**Finding the strain along [110] under uniaxial stress that gives CaO (rock salt) a chosen density**

At which strain along [110] under uniaxial stress does the density of CaO (rock salt) come to 3.416 g/cm³, within 0.005 g/cm³? We answer this with PBEsol calculations in CP2K 2026.2. The available settings are -2.4, -1.2, 0, +1.2 and +2.4 %. No others can be used.

A run at 0 % comes first. It returns 3.392 g/cm³.

The value so far is too low. We know that stretching a crystal usually lowers its density. The next setting is therefore −2.4 %. It gives 3.439 g/cm³.

A linear estimate puts the target at about −1.2 %. The closest setting we can use is −1.2 %. This yields 3.415 g/cm³.

This is within the tolerance. The search ends.